The pressure required for the lattice parameter c of AlInCu2O4 (P2/m) to reach 5.949 Å, within a tolerance of 0.001 Å, is located by a series of PBEsol runs in VASP. The search was confined to the discrete settings 0, 1.5, 3 and 4.5 GPa.

The search is started at 0 GPa, where 5.970 Å is obtained. The value obtained so far was too high. Since pressure usually shortens the lattice parameters, the search was moved to 3 GPa, where 5.950 Å was obtained. The tolerance is therefore satisfied, and the search was completed after two runs.